**Crystals of space group P4mm: selection by minimum direct gap**

To identify which of 8 crystals of space group P4mm had a minimum direct gap of 2.965 eV within 0.100 eV, the candidates were calculated individually with HSE06@PBE in GPAW. Structural relaxation had been carried out separately, with r2SCAN, prior to these calculations.

The following table gives the mean atomic mass of each candidate, which was known before the search began.

| candidate | mean atomic mass (u) |
|---|---|
| SnPbCl2F2 | 72.5 |
| SrZrO3 | 45.4 |
| SnPbBr2F2 | 87.3 |
| PbZrO3 | 69.3 |
| SnPbI2F2 | 103.0 |
| CsTlICl | 124.9 |
| CaZrO3 | 35.9 |
| Sr2ZrHfO6 | 54.1 |

Earlier results for crystals of space group P4mm showed that those with a higher mean atomic mass mostly had a smaller minimum direct gap, and this guided the choice of candidates.

The first calculation, for PbZrO3, yielded 3.702 eV. The value lay above the target, so the search moved to a higher mean atomic mass. For SnPbBr2F2, with 87.3 u, the calculation gave 3.151 eV. By a linear estimate from the two latest results, the target corresponds to a mean atomic mass of about 93.4 u. The closest remaining candidate, SnPbI2F2 at 103.0 u, yielded 2.538 eV. After three runs, the search was closed without a result. The rule that guided it, applied to the values already obtained, called for a mean atomic mass between 87.3 u and 103.0 u. No candidate that remained untried fell within these bounds, and the nearest value found was 3.151 eV, for SnPbBr2F2.